Setting the share of Zn replaced by Mg to match a wanted lattice parameter a for Zn2TeSe (I-42d)

Goal of this workflow: a lattice parameter a of 5.8585 Å (within 0.0200 Å) for Zn2TeSe (I-42d), reached by adjusting the share of Zn replaced by Mg. Each run is a PBEsol calculation in VASP 6.6.1. You can choose from 0, 25, 50, 75 and 100 %. Other settings cannot be run.

To begin, we calculate at 50 %. The result is 6.0436 Å. That is too high, and one run does not tell us which way to go, so we try 25 % next. It gives 5.9408 Å.

Drawing a straight line through the last two points puts the target near 5 %. We run at 0 %, the closest setting we can use, and get 5.8552 Å. Since the value is within the tolerance, the workflow stops at this point.